Here the goal is a volume per atom of 30.283 Å³ for AlSb (zinc blende), within 0.060 Å³, and the setting to vary is biaxial strain in the (001) plane. All runs use PBEsol in GPAW. The available runs are at 0, +1.5, +3 and +4.5 %, and computing at any other setting was not possible.

The first run, at +3 %, gives 29.920 Å³. Given that stretching a crystal usually gives it more volume and that the result is too low, +4.5 % is next. That run returned 30.274 Å³. That is within tolerance of the target, so the search stops here.